Picking a crystal from crystals of space group P4/mmm that contain iridium by its maximum lasting d-shell moment

Goal: find which of 8 crystals of space group P4/mmm that contain iridium comes to a maximum lasting d-shell moment of 0.331 μB, within 0.020 μB. I ran PBEsol+DMFT in w2dynamics 1.1.5 on the bands of Quantum ESPRESSO 7.5, one candidate after another. Structure relaxation was done earlier with r2SCAN, and I kept those structures here. The calculations assume a paramagnet at 600 K.

From earlier calculations I have the maximum instantaneous d-shell moment for every candidate:

```
candidate  max. instantaneous moment of a d shell (μB)
NiIrSn4                                           0.95
TiAl5Ir                                           1.66
Ga2CoIr                                           1.41
NiIrSi4                                           0.97
CrIr                                              2.13
NbIr                                              1.71
VIr                                               1.87
MnIr                                              3.34
```

In earlier results for crystals of space group P4/mmm that contain iridium, the maximum lasting d-shell moment is mostly larger when the maximum instantaneous d-shell moment is larger. This trend guides the choice.

1. I started with TiAl5Ir, which gives 0.165 μB.
2. Since the result is below the target, I picked NbIr, with a larger maximum instantaneous d-shell moment of 1.71 μB. Its result is 0.103 μB.
3. For NbIr the value went the wrong way despite its maximum instantaneous d-shell moment. The rule of thumb does not hold every time, and I carried on. Since the result is below the target, I picked CrIr, with a larger maximum instantaneous d-shell moment of 2.13 μB. Its result is 0.557 μB.
4. The linear estimate from the last two points gives a maximum instantaneous d-shell moment of about 1.92 μB. Of the remaining crystals, VIr comes closest at 1.87 μB, with 0.320 μB.

That matches the target of 0.331 μB within the tolerance, so this crystal is the one, found after four runs.